# Searching crystals that contain germanium for a chosen density

The search is for one of 12 crystals that contain germanium with a density of 7.7 g/cm³, give or take 0.2 g/cm³. Each candidate is calculated in turn with r2SCAN in VASP. Each candidate's mean atomic mass is known in advance, as the table shows:

| candidate | mean atomic mass (u) |
|---|---|
| LaRuGe3 (I4mm) | 92 |
| TiWSiGe (Pmm2) | 83 |
| Ge2Sb2Te3SeS (Cm) | 98 |
| Ge3Sn2Pb4C3 (P3m1) | 110 |
| ZrWSi2Ge2 (C2) | 79 |
| Ge4TeS3 (R-3m) | 64 |
| Ti5Si3Ge2 (P2/m) | 47 |
| K2GeSnCl6 (Pm) | 48 |
| Nb3Pt3Si2GeSn (Pm) | 111 |
| Si3Ge2Sn3PbC3 (Cm) | 69 |
| GePb6C5 (Pmm2) | 115 |
| BaGeO3 (P2_12_12_1) | 52 |

For crystals that contain germanium, earlier results show that mean atomic mass and density tend to rise together: a higher mean atomic mass mostly means a higher density. We use this to pick the next candidate.

Our first calculation, for K2GeSnCl6, gives 2.7 g/cm³.

The value lies below the target. A crystal with a higher mean atomic mass should help, so Ge2Sb2Te3SeS (98 u) is next, giving 5.4 g/cm³.

That falls short of the target, which points to a higher mean atomic mass. The choice is GePb6C5, with a mean atomic mass of 115 u, and it comes out at 9.2 g/cm³.

A straight line through the last two results puts the target at a mean atomic mass of about 108 u. Of the crystals left, Ge3Sn2Pb4C3 comes closest, at 110 u, and it gives 7.7 g/cm³.

With this result, the search is over: this is the crystal we wanted, found after four runs.